# Finding the biaxial strain in the (100) plane that gives La2AlFeO6 (C2/m) the right volume per atom

To settle which biaxial strain in the (100) plane yields a volume per atom of 11.176 Å³ for La2AlFeO6 (C2/m), within 0.030 Å³, a series of PBEsol calculations was run in Quantum ESPRESSO. Runs are available at -2, -1, 0, +1 and +2 % and at no other settings.

A first calculation at 0 % yields 11.432 Å³. It is known that stretching a crystal usually gives it more volume. Since the value found so far is too high, the search shifts accordingly to -2 %, where the result is 11.182 Å³. The result sits close enough to the target to count as a hit, and the search finishes after two runs.